At which biaxial strain in the (100) plane does the mean nearest-neighbour distance of SiGeSnN4 (Pm) come to 1.8285 Å, within 0.0010 Å? This was determined from MACE-MPA-0+D3(BJ) calculations performed in MACE 0.3.16. Runs are available at -4.5, -3, -1.5 and 0 % and at no other settings.

The first run was performed at -1.5 % and gave 1.8388 Å.

The current result was too high, and given that stretching a crystal usually moves its atoms apart, the appropriate next setting was -4.5 %. This run returned 1.8237 Å.

A linear estimate based on the last two runs places the target near -3.5 %. We therefore calculated at -3 %, the closest available setting, and obtained 1.8288 Å.

The result is within the tolerance, and no further runs were needed. In total the search took three runs.